**Finding a crystal with a set band gap among films that contain bismuth**

This part of the report searches 11 films that contain bismuth for one with a band gap of 1.7 eV, within 0.1 eV, and the band gap of each candidate is calculated in turn with PBE in Quantum ESPRESSO.

The following table summarises the mean nearest-neighbour distance of each candidate as known from earlier calculations.

| candidate | crystal structure | film | mean nearest-neighbour distance (Å) |
|---|---|---|---|
| In2BiSb(11-20) | – | 7 Å, Bi at the surface | 2.8965 |
| Ba2InBi(110) | Amm2 | 3.6 Å | 3.2929 |
| Ga2BiSb(11-20) | R3m | 8.9 Å | 2.7097 |
| TaSi2BiO8(100) | I-4m2 | 6.9 Å | 1.7310 |
| PdBi2(001) | C2/m | 22.4 Å | 2.8569 |
| VMnBi2(11-20) | P-3m1 | 6.3 Å | 2.7720 |
| Bi2SeO2(101) | I4/mmm | 3.7 Å | 2.2974 |
| Bi2TeO2(101) | I4/mmm | 7.7 Å | 2.3771 |
| Ga3In3Bi4As2(001) | – | 15 Å, As at the surface | 2.9316 |
| AlBiO3(11-20) | R3c | 5.4 Å | 1.8965 |
| InNi2Bi(100) | Pmn2_1 | 4.1 Å | 2.5423 |

The choice of candidates was guided by earlier results for films that contain bismuth, which show that those with a larger mean nearest-neighbour distance mostly have a smaller band gap.

The first calculation was done for TaSi2BiO8(100), and the result is 2.8 eV. The value is above the target, so the search moves to a candidate with a larger mean nearest-neighbour distance. This is Bi2TeO2(101), whose mean nearest-neighbour distance is 2.3771 Å, and it gives 0.9 eV. The value is below the target, so the search moves to a candidate with a smaller mean nearest-neighbour distance. This is AlBiO3(11-20), whose mean nearest-neighbour distance is 1.8965 Å, and it gives 2.4 eV. A linear estimate from the last two results places the target near a mean nearest-neighbour distance of 2.1208 Å. Among the candidates left, Bi2SeO2(101) is closest at 2.2974 Å, and its result is 1.7 eV. This value is sufficiently close to the target, so this crystal is the one the search was aiming for.